The task: find the share of In replaced by Zn at which In4Se3S (Pm-3m) has a volume per atom of 21.77 Å³, within 0.30 Å³. We calculate with LDA in CP2K. The answer has to come from a fixed set of settings, because runs are possible only at 0, 25, 50, 75 and 100 %.

A first calculation at 75 % gives 18.76 Å³. That is too low, and one run does not show which way to go, so we try 100 %. It gives 17.31 Å³. A linear estimate from the last two runs points to about 23 %. We run at 25 %, the closest setting we have, and get 21.75 Å³. This is within the tolerance, so the search stops here.

Here are all the runs from this section, in the order we carried them out.

| share replaced (%) | volume per atom (Å³) |
|---|---|
| 75 | 18.76 |
| 100 | 17.31 |
| 25 | 21.75 |